**The band gap of NbSbO4 (Cmmm) as a function of pressure**

For NbSbO4 (Cmmm), we seek the pressure at which the band gap comes to 0.303 eV within 0.020 eV, using PBE calculations in SIESTA 5.4.2. Calculations are available only at 0, 4, 8 and 12 GPa, so the answer must be chosen from these settings.

A first calculation at 0 GPa yields 0.772 eV. A value above the target at the extreme first setting leaves only the settings on one side. Of these, 4 GPa comes next and yields 0.608 eV. A linear estimate from the last two results puts the target at about 11.4 GPa, so the run is made at 12 GPa, the closest setting available, and gives 0.296 eV. The target of 0.303 eV is thereby reached within the tolerance, after three runs in total.